Matching a target minimum direct gap within crystals of two elements

The task is to find, among 9 crystals of two elements, one with a minimum direct gap of 4.854 eV, to within 0.100 eV. Each candidate needs its own r2SCANh calculation in VASP 6.6.1. You start from structures that were already relaxed with PBEsol. You start from the known mean atomic masses of the candidates, listed below.

\begin{tabular}{lr}
\hline
candidate & mean atomic mass (u) \\
\hline
ZnS (P6\_3mc) & 48.72 \\
TiO2 (P3\_121) & 26.62 \\
Si2Ge (Imm2) & 42.93 \\
SiO2 (P4\_12\_12) & 20.03 \\
GaSb (wurtzite) & 95.74 \\
ZnTe (P6\_3mc) & 96.49 \\
TiO2 (P4\_2/nmc) & 26.62 \\
AlSb (wurtzite) & 74.37 \\
V2O5 (Pmmn) & 25.98 \\
\hline
\end{tabular}

For crystals of two elements, previous calculations show that mean atomic mass and minimum direct gap mostly move in opposite directions. A higher mean atomic mass thus points to a smaller minimum direct gap, and we choose accordingly.

The first candidate is GaSb, and its minimum direct gap comes out as 0.862 eV. The result lies below the target. You move to a lower mean atomic mass and pick TiO2 (P3_121) (26.62 u), which yields 4.824 eV. That matches the target of 4.854 eV, and the search ends after two runs.